The question is which biaxial strain in the (001) plane gives SiO2 (rutile) a maximum zone-centre phonon frequency without LO shift of 897 cm⁻¹, allowing a deviation of 2 cm⁻¹. I answer it with Quantum ESPRESSO, at the PBEsol level. The available settings are limited to 0, +0.75, +1.5 and +2.25 %. No other settings can be run.

I start at 0 % and obtain 927 cm⁻¹.

The first run used a setting at one end of the available range, and its result was too high. Only the settings on one side of it are left, so I run +1.5 % next. It gives 898 cm⁻¹.

The result falls inside the tolerance, and I stop the search at this point.